Search over isotropic strain for a target energy above the undeformed crystal of Ge (diamond)

The task is to find the isotropic strain at which the energy above the undeformed crystal of Ge (diamond) reaches 45 meV/atom, within 2 meV/atom. This is determined by calculations with r2SCAN in the unnamed code. Runs are limited to -3, -2.5, -2, -1.5, -1 and -0.5 %.

Run 1 at -1.5 % gives 11 meV/atom. The last value is too low. Because the energy rises as the crystal is deformed further, the search moves to -2 %. The result there is 20 meV/atom. The last step went in the right direction but not far enough, so the next run is at -2.5 %. It gives 32 meV/atom. The change was in the right direction but too small. A run further on, at -3 %, yields 46 meV/atom. This meets the target of 45 meV/atom within the tolerance, and the search stops here.

The following table lists all runs in chronological order.

<table>
<tr><th>strain (%)</th><th>energy above the undeformed crystal (meV/atom)</th></tr>
<tr><td>-1.5</td><td>11</td></tr>
<tr><td>-2</td><td>20</td></tr>
<tr><td>-2.5</td><td>32</td></tr>
<tr><td>-3</td><td>46</td></tr>
</table>